To identify which of 10 crystals of space group P4/mmm that contain rhodium has a mean nearest-neighbour distance of 2.5960 Å within 0.0040 Å, we calculate the candidates one at a time with r2SCAN in the unnamed code. Each candidate's mean atomic mass, known in advance, appears in the table below.

| candidate | mean atomic mass (u) |
|---|---|
| AgRh3 | 104.2 |
| TaRhW2 | 162.9 |
| Ti3Rh2Mo | 74.2 |
| Al4RhRu3 | 64.3 |
| NbAl5Rh4 | 63.9 |
| Fe4Co3Rh | 62.9 |
| NbCo2Rh | 78.4 |
| AlRh2Mo | 82.2 |
| TaAl2Rh | 84.5 |
| PtRhIr2 | 170.6 |

We rely on earlier results for crystals of space group P4/mmm that contain rhodium, in which a higher mean atomic mass mostly accompanies a larger mean nearest-neighbour distance, to select among the candidates.

Starting with Fe4Co3Rh, we find a mean nearest-neighbour distance of 2.4841 Å. This is too low, so we turn to a crystal with a higher mean atomic mass: TaRhW2, with 162.9 u, gives 2.6730 Å. The value exceeds the target, and we choose TaAl2Rh, whose mean atomic mass is lower at 84.5 u. It gives 2.7594 Å. Contrary to the rule of thumb, TaAl2Rh lands further from the target, which shows that mean atomic mass is not all that counts. The search goes on. To bring the value down, we select NbAl5Rh4, whose mean atomic mass of 63.9 u is lower, and obtain 2.5986 Å. This crystal therefore matches the target of 2.5960 Å, and the search stops after four runs.